## Finding the strain along [110] under uniaxial stress that gives AlP (zinc blende) the wanted transverse strain

The task is to find the strain along [110] under uniaxial stress that brings the transverse strain of AlP (zinc blende) to 0.37 %, within 0.04 %, using r2SCAN in the unnamed plane-wave code. The runs available to us cover -1.6, -0.8, +0.8 and +1.6 %, and nothing in between.

Starting with -0.8 %, the result is 0.20 %. So far the result is too low. We know that a crystal that is stretched in one direction usually shrinks across it. That points us to -1.6 %, which comes out at 0.39 %. So we are within the tolerance of the target and can stop here. An interpolation between the runs gives about -1.516 % as the setting for exactly 0.37 %.